Question: at which thickness of a film with (11-20) faces does the electron affinity of AlGa2N3 (P3m1) reach 3.521 eV, within 0.010 eV? Answered with HSE06 calculations in VASP 6.6.1. All geometries come from a prior relaxation with PBE. Runs are limited to 4.8, 6.4, 8 and 9.5 Å.

Run 1 at 4.8 Å yields 3.765 eV. With the first run at one end of the range and its value too high, there is only one direction left to search. 6.4 Å comes next and yields 3.567 eV. Continuing in the same direction to 8 Å gives 3.565 eV. Still short of the target. Going further, to 9.5 Å, gives 3.519 eV. That lies close enough to the target of 3.521 eV, and the search stops here after four runs.